Target: a density of 3.412 g/cm³ for BN (wurtzite), within 0.009 g/cm³. The setting varied is biaxial strain in the (0001) plane, and each run is carried out with GFN1-xTB in tblite. The workflow supports runs at the following settings only: -0.75, 0, +0.75 and +1.5 %.

A first calculation at 0 % returns 3.488 g/cm³.

Because stretching a crystal usually lowers its density and the current value is too high, the workflow selects +1.5 % as the next setting. It returns 3.393 g/cm³.

The target is enclosed by the results at 0 % and +1.5 %. An intermediate setting, +0.75 %, returns 3.440 g/cm³.

The workflow reports no suitable setting. The target, 3.412 g/cm³, falls between the results of the adjacent settings +0.75 % and +1.5 %, and neither is within the tolerance. +1.5 % is the closer, giving 3.393 g/cm³. A linear estimate puts the crossing at about +1.20 %.

The following table records each of the runs in turn, from first to last.

```
strain (%)  density (g/cm³)
0                     3.488
1.5                   3.393
0.75                  3.440
```